Which of 8 crystals that contain zinc has a band gap of 1.78 eV, within 0.05 eV? The band gap is calculated with v2-sregTM in VASP, one candidate at a time. The structures were relaxed with a different method, PBEsol, before these calculations. The candidates and their known mean atomic masses are as follows.

| candidate | structure | mean atomic mass (u) |
|---|---|---|
| ScZn2PN4 | I-4 | 32.84 |
| Zn2AlPN4 | I-4 | 30.59 |
| ZnIn2Se4 | P-42m | 87.27 |
| Zn2InPN4 | I-4 | 41.57 |
| ZnIn2S4 | P-42m | 60.47 |
| ZnIn2Se2S2 | Cmm2 | 73.87 |
| SrZnO2 | P4/mmm | 46.25 |
| Zn2GaPN4 | I-4 | 35.94 |

The search relies on a trend seen in earlier results for crystals that contain zinc. Those with a higher mean atomic mass mostly have a smaller band gap. Zn2AlPN4 is calculated first. The result is 3.09 eV. Since the value is too high, ZnIn2S4 is chosen next for its higher mean atomic mass, 60.47 u. It gives 1.81 eV. This crystal meets the target, which ends the search after two runs.